Finding a target minimum direct gap among films that contain strontium

Calculations with r2SCAN in the unnamed plane-wave code are used to identify which of 13 films that contain strontium has a minimum direct gap of 1.4 eV, to within 0.1 eV. They are done one candidate at a time. The table below lists the mean nearest-neighbour distance of every candidate, taken from earlier calculations.

| candidate | crystal structure | film | mean nearest-neighbour distance (Å) |
|---|---|---|---|
| Sr2MgSb2(110) | Cmc2_1 | 9.2 Å | 2.962 |
| BaSr2PbO4(11-20) | – | 8 Å, Pb at the surface | 2.309 |
| Sr2TiSnO6(100) | I4/m | 5.6 Å | 2.007 |
| SrCu2SiS4(100) | I-42m | 9.2 Å | 2.280 |
| SrSnS3(010) | Pnma | 3.9 Å | 2.493 |
| SrTa2O6(10-11) | P-31m | 10.4 Å | 1.968 |
| SrSO3(010) | P2_1/m | 15.7 Å | 1.738 |
| BaSrO2(11-20) | R-3m | 5.7 Å | 2.545 |
| Ra4Ba6Sr5S15(100) | – | 11 Å, Ra at the surface | 3.022 |
| SrAgBiSe3(010) | P2_1/m | 4.2 Å | 2.697 |
| SrCaTi2O6(100) | I-42m | 8.2 Å | 1.984 |
| SrO2(100) | – | 10 Å, O at the surface | 1.820 |
| Sr5TeSe4(001) | I4/m | 12.6 Å | 3.117 |

The choice is guided by earlier results for films that contain strontium, which show that those with a larger mean nearest-neighbour distance mostly have a smaller minimum direct gap. Starting with SrO2(100), the minimum direct gap is found to be 3.0 eV. Too high. We move to a larger mean nearest-neighbour distance and take BaSrO2(11-20), whose mean nearest-neighbour distance is 2.545 Å. The result is 1.4 eV. The result for BaSrO2(11-20), 1.4 eV, is close enough to the target, and the search is complete.